Matching a wanted defect formation energy within a set of point defects in crystals that contain nitrogen

The target is a defect formation energy of 1.8 eV, within 0.1 eV, and the candidates are 13 point defects in crystals that contain nitrogen. Calculations with PET-MAD-S 1.6 in UPET are run for one of them at a time. The table below gives the outward shift of the neighbours of the candidates, as found in earlier calculations.

| candidate | crystal structure | defect | mean outward shift of neighbours (Å) |
|---|---|---|---|
| WMoN2 | P-6m2 | N vacancy (next to 6 Mo), cell of 31 atoms | -0.09 |
| Hf2CN | R-3m | N vacancy, cell of 27 atoms | 0.04 |
| TiNb7N8 | Pmm2 | N vacancy (site 1 of 4), cell of 31 atoms | -0.01 |
| Sc8ZrN6 | R-3 | Zr-on-Sc antisite (3-fold site), cell of 30 atoms | 0.00 |
| TaWN2 | Pmm2 | N vacancy (next to 4 Ta and 2 W), cell of 31 atoms | 0.01 |
| ZrNbN2 | P-3m1 | N vacancy (next to 6 Zr), cell of 31 atoms | 0.02 |
| Zr5C3N2 | R-3m | Zr vacancy (site 2 of 3), cell of 39 atoms | 0.10 |
| HfTiN | Cmmm | N vacancy (next to 2 Hf and 4 Ti), cell of 23 atoms | 0.04 |
| Ti2SnBrN3 | P4/mmm | N vacancy (5-fold site), cell of 27 atoms | -0.03 |
| Hf2Ti4C3N3 | Cm | C vacancy (next to 1 Hf and 5 Ti), cell of 35 atoms | 0.10 |
| Al3InPN3 | Cm | N vacancy (site 2 of 3), cell of 23 atoms | 0.08 |
| Zr2Ti3N5 | C2/m | N vacancy (next to 2 Ti and 4 Zr), cell of 29 atoms | 0.01 |
| AlGaAsN | P3m1 | As vacancy (next to 3 Al and 1 Ga), cell of 31 atoms | -0.12 |

For point defects in crystals that contain nitrogen, earlier results suggest that where the outward shift of the neighbours is larger, the defect formation energy is mostly higher as well. That points us toward the next candidate. First we calculate the Zr-on-Sc antisite in Sc8ZrN6 and obtain 0.4 eV. The result falls short of the target. Next comes the N vacancy in Hf2CN, with a larger outward shift of the neighbours of 0.04 Å, and it gives 3.7 eV. If we draw a straight line through the last two results, the target falls at an outward shift of the neighbours of roughly 0.02 Å. The closest candidate left is the N vacancy in ZrNbN2, at 0.02 Å, which yields 3.7 eV. The result exceeds the target. Next comes the N vacancy in TaWN2, with a smaller outward shift of the neighbours of 0.01 Å, and it gives 1.8 eV. That matches the target of 1.8 eV, so this crystal is the one sought.